**Tuning the maximum zone-centre phonon frequency without LO shift of FeNi (P4/mmm) by adjusting the pressure**

For FeNi (P4/mmm), the aim is a maximum zone-centre phonon frequency without LO shift of 323 cm⁻¹ within 1 cm⁻¹. The pressure is varied, and each setting is calculated with PBEsol in VASP 6.6.1. The calculations are restricted to the following settings: 0, 3, 6 and 9 GPa.

A first calculation at 0 GPa gives a value of 300 cm⁻¹. With the first run at the extreme setting and its value too low, there is no room to move outward. The search proceeds with 6 GPa and obtains 316 cm⁻¹. Based on a linear estimate through the last two runs, the target should lie at about 8.6 GPa. At 9 GPa, the nearest available setting, the result is 323 cm⁻¹. This is within the tolerance, and the search ends with three runs in total.